From 13 crystals of space group Pmm2, find one with a maximum zone-centre phonon frequency without LO shift of 462.63 cm⁻¹, to within 8.00 cm⁻¹. Candidates are calculated singly with PET-OMat-S in UPET. Known mean nearest-neighbour distances of the candidates, from earlier calculations, are listed below.

| candidate | mean nearest-neighbour distance (Å) |
|---|---|
| MnFeNi5Ir | 2.507 |
| Nb3V3GeSn | 2.524 |
| GaIn3Sb2As2 | 2.689 |
| In4As3P | 2.634 |
| Al4SbAs3 | 2.510 |
| MnFeCoNi5 | 2.478 |
| NiAg3 | 2.785 |
| YHf2Nb | 3.064 |
| ZrNb3Si4 | 2.621 |
| TaNb3Bi2As2 | 2.723 |
| BePbSeS | 2.384 |
| SrCaAsI | 2.963 |
| CaS3 | 2.500 |

Since earlier results for crystals of space group Pmm2 mostly pair a larger mean nearest-neighbour distance with a lower maximum zone-centre phonon frequency without LO shift, this trend directs the search.

1. For MnFeNi5Ir, the first candidate, the calculation gives 267.02 cm⁻¹.
2. The result lies below the target, so MnFeCoNi5, whose mean nearest-neighbour distance is smaller at 2.478 Å, is tried. It gives 282.24 cm⁻¹.
3. Since the value is too low, the search moves to a smaller mean nearest-neighbour distance. The choice is BePbSeS (2.384 Å), which gives 467.04 cm⁻¹.

The search therefore ends here, after three runs, with the crystal that reaches 462.63 cm⁻¹.